Which of these 12 films with (11-20) faces has a surface energy of 0.89 J/m², within 0.04 J/m²? I answered this with PET-OMAD-S calculations in UPET, one candidate after another.

The mean nearest-neighbour distance of each candidate is known from earlier calculations:

```
candidate           crystal structure    film  mean nearest-neighbour distance (Å)
GeTe(11-20)                       R3m  12.5 Å                               2.7929
Li4Ag2PbBi(11-20)                 R3m   9.4 Å                               2.7626
Si7Pb(11-20)                      R3m   3.9 Å                               2.3698
GaInSb2(11-20)                   P3m1   8.9 Å                               2.6820
AlGa4As5(11-20)                   R3m   4.0 Å                               2.4058
ZnCdTeSe(11-20)                   R3m  15.3 Å                               2.5144
AlGaInAs3(11-20)                 P3m1   8.2 Å                               2.4732
CuAg(11-20)                      R-3m   5.5 Å                               2.5309
Ga3In2SbAs4(11-20)                R3m   8.4 Å                               2.5004
Mg2SeS(11-20)                    P3m1  10.4 Å                               2.4383
TaWN2(11-20)                    P-6m2   4.4 Å                               2.0752
GaInSbP(11-20)                    R3m   6.4 Å                               2.4928
```

Earlier results for films with (11-20) faces show that those with a larger mean nearest-neighbour distance mostly have a lower surface energy. I use this to guide the choice.

1. For AlGa4As5(11-20), the first candidate, I get 0.58 J/m².
2. The result is too low. Next is Si7Pb(11-20), whose mean nearest-neighbour distance is smaller at 2.3698 Å, and it gives 0.87 J/m².

That matches the target of 0.89 J/m², so the search ends here after two runs.